At what biaxial strain in the (001) plane is the strain normal to the plane of AlGa2InO6 (Cm) -0.482 %, to within 0.100 %? We find out with PBEsol calculations in VASP 6.6.1. Runs are possible only at -1.6, -0.8, +0.8 and +1.6 %.

Starting at -0.8 %, the calculation returns 0.512 %. With the value too high, the search turns to +0.8 %, because a crystal that is stretched in a plane usually gets thinner across it. The run gives -0.487 %. This meets the target of -0.482 % within the tolerance, and the search stops.